Finding the share of Ge replaced by Si that gives Ge3N4 (Fd-3m) a chosen formation energy

Let me now determine at which share of Ge replaced by Si the formation energy of Ge3N4 (Fd-3m) equals -0.219 eV/atom to within 0.050 eV/atom. I calculate it with PBEsol, running GPAW. My calculations are limited to the following settings: 0, 33.3, 83.3 and 100 %.

Starting at 83.3 %, I find -0.906 eV/atom.

The value is too low. With only one run I cannot yet tell in which direction to move, so I make a second run at 0 %, which gives -0.124 eV/atom.

With the target somewhere between the results at 0 % and 83.3 %, I choose 33.3 % next. There I get -0.376 eV/atom.

I end the search without a match. Settings 0 % and 33.3 % bracket -0.219 eV/atom, yet both miss it by more than the tolerance. I report 0 %, the closer one, with -0.124 eV/atom, and note that linear interpolation puts the target near 13 %.